Fermi velocity of FeNiPt2 (P4/mmm) as a function of biaxial strain in the (001) plane

Which biaxial strain in the (001) plane gives FeNiPt2 (P4/mmm) a Fermi velocity of 4.028 ×10⁵ m/s, within 0.010 ×10⁵ m/s? Runs with rMS-RPBEl in VASP settle it. Runs are possible only at the following settings: -1.5, -0.75, 0, +0.75 and +1.5 %.

The search starts at 0 %, with a result of 4.139 ×10⁵ m/s.

Too high. One point gives no direction, so the next run is at +1.5 %, with 4.022 ×10⁵ m/s. Close enough to the target. Search finished after two runs.